We seek the thickness of a film with (100) faces for which the calculated minimum direct gap of MgZnO2 (Pmn2_1) equals 2.22 eV within 0.01 eV. All runs use PBE in VASP. Runs can be carried out at 5, 6.6, 8.3 and 9.9 Å, and at no other setting.

Starting at 8.3 Å, the calculation gives 2.16 eV. The target is higher than this. A second run, at 5 Å, is needed to see in which direction to proceed, and it gives 2.24 eV.

With the target enclosed by the runs at 5 Å and 8.3 Å, we run at 6.6 Å, which lies between them, and obtain 2.22 eV. This meets the target of 2.22 eV within the tolerance. The search is complete.

All runs described above are collected in the following table in the order of execution.

```
thickness (Å)  minimum direct gap (eV)
8.3                               2.16
5                                 2.24
6.6                               2.22
```